Which of 14 crystals that contain aluminium has a band gap of 2.04 eV within 0.20 eV? Candidates are calculated one after the other with HSE06@PBE in GPAW. All calculations used geometries relaxed beforehand with r2SCAN.

Known values of the mean atomic mass for all candidates are given in the following table.

| candidate | mean atomic mass (u) |
|---|---|
| Al3GaH12 (R-3m) | 10.2 |
| Al3InAs2P2 (Pm) | 50.9 |
| AlAgSe2 (I-42d) | 73.2 |
| LaLuYAlO6 (R3) | 52.6 |
| Al5GaSbAs3P2 (Cm) | 51.1 |
| AlGa2Sb2As (C222_1) | 80.8 |
| AlInAs2 (P-4m2) | 72.9 |
| AlGa2N3 (Immm) | 34.7 |
| Al2GaB3N6 (P31m) | 20.0 |
| AlPO4 (C222_1) | 20.3 |
| AlGa4BN6 (P3m1) | 33.4 |
| CsRbAl2Cl6 (F-43m) | 48.5 |
| AlGa3As3P (Cm) | 61.5 |
| AlIn2BP4 (Cm) | 48.9 |

In earlier results for crystals that contain aluminium, mean atomic mass and band gap mostly change in opposite directions. Candidates are chosen accordingly.

First run: Al5GaSbAs3P2, with a band gap of 1.58 eV. Too low. Moving to a lower mean atomic mass, the next run is CsRbAl2Cl6 (mean atomic mass 48.5 u), with a result of 2.86 eV. Too high. Moving to a higher mean atomic mass, the next run is Al3InAs2P2 (mean atomic mass 50.9 u), with a result of 2.15 eV. The result matches the target, which identifies this crystal as the one sought and ends the search.